At what biaxial strain in the (100) plane does the band gap of AlGa2As2P (I-4m2) come to 1.3 eV, to within 0.1 eV? I looked for it with HSE06@PBE, run in GPAW. The structures were not relaxed with the method used here. That step was done with PBEsol. I can only run it at -3.6, -2.4, -1.2 and 0 %.

I started at 0 %. That gives 2.1 eV.

Since the first run already used a setting at the end of the range, there was nowhere to go but back. Its value had been too high. I moved to -1.2 %. That run gives 1.9 eV.

The direction was right, the distance too short. The next run, at -3.6 %, gives 1.3 eV.

This hits the target: -3.6 % gives 1.3 eV.